The task is to find the strain along [11-20] under uniaxial stress at which the density of SiC (NiAs type) reaches 3.893 g/cm³, within 0.006 g/cm³. This is determined by calculations with PBE in VASP 6.6.1. Settings other than -2, -1, 0, +1 and +2 % cannot be run.

The search starts at -2 %, with a result of 3.981 g/cm³. Given that the present value is too high and that stretching a crystal usually lowers its density, the appropriate next setting is -1 %. It gives 3.951 g/cm³. A straight line through the last two points meets the target at about +0.9 %, so the next run is at +1 %, the nearest available setting. It gives 3.891 g/cm³. The result is within the tolerance, so no further runs are needed. Total: three runs.